Calculations with PBEsol in VASP 6.6.1 are used to find the biaxial strain in the (0001) plane at which the volume per atom of GaInO3 (R32) equals 11.27 Å³ to within 0.01 Å³. The search is confined to -1, -0.5, 0, +0.5 and +1 %, since runs are possible at these settings only.

A first run at 0 % gives a value of 11.21 Å³.

The result so far is too low, and stretching a crystal usually gives it more volume. On that basis the search continues with +0.5 %, which returns 11.27 Å³. This agrees with the target within tolerance, which ends the search.